The aim is to find, among 13 films that contain gallium, a crystal whose ionisation energy is 5.425 eV within 0.060 eV. Each candidate is calculated in turn with PBEsol in VASP. Before these calculations, all structures had been relaxed with PBE. The table lists the band gap for each candidate, taken from earlier calculations.

```json
[
  {"candidate": "Ga2SiTe(11-20)", "crystal structure": "P3m1", "film": "8.3 Å", "band gap (eV)": 0.87},
  {"candidate": "GaAlSb2(11-20)", "crystal structure": "R3m", "film": "13.2 Å", "band gap (eV)": 0.62},
  {"candidate": "Al2GaIn2As5(010)", "crystal structure": "Cm", "film": "8.4 Å", "band gap (eV)": 1.16},
  {"candidate": "AlGa2In3As3P3(10-10)", "crystal structure": "P31m", "film": "6.2 Å", "band gap (eV)": 0.87},
  {"candidate": "GaInTeSe(100)", "crystal structure": "C2", "film": "12.7 Å", "band gap (eV)": 0.76},
  {"candidate": "AlGaS3(001)", "crystal structure": "C2/m", "film": "20.6 Å", "band gap (eV)": 1.31},
  {"candidate": "GaIn2Sb2As(11-20)", "crystal structure": "P3m1", "film": "9.0 Å", "band gap (eV)": 0.73},
  {"candidate": "GaInS3(010)", "crystal structure": "Cm", "film": "5.8 Å", "band gap (eV)": 1.88},
  {"candidate": "LiGaSe2(11-20)", "crystal structure": "R3m", "film": "16.2 Å", "band gap (eV)": 0.62},
  {"candidate": "Ga3SbAs2(11-20)", "crystal structure": "P3m1", "film": "8.4 Å", "band gap (eV)": 0.82},
  {"candidate": "Li2Ga2TeSe3(11-20)", "crystal structure": "–", "film": "8 Å, Te at the surface", "band gap (eV)": 1.19},
  {"candidate": "Na2LiGaAs2(110)", "crystal structure": "Cmce", "film": "13.9 Å", "band gap (eV)": 0.68},
  {"candidate": "GaIn2As2P(11-20)", "crystal structure": "P3m1", "film": "4.2 Å", "band gap (eV)": 1.62}
]
```

For films that contain gallium, earlier results show that the ionisation energy is mostly higher when the band gap is larger, so the next candidate is chosen with that in mind.

Al2GaIn2As5(010) comes first. Its ionisation energy is 5.143 eV. That is too low, so a crystal with a larger band gap comes next: AlGaS3(001), with 1.31 eV. It gives 6.518 eV. A linear estimate puts the target near a band gap of 1.19 eV, so Li2Ga2TeSe3(11-20), the nearest remaining at 1.19 eV, comes next. The result is 5.678 eV. The results and the rule behind the search point to a band gap between 1.16 eV and 1.19 eV, and none of the untried candidates lies within that range. Of the crystals computed in three runs, Li2Ga2TeSe3(11-20) came closest, at 5.678 eV.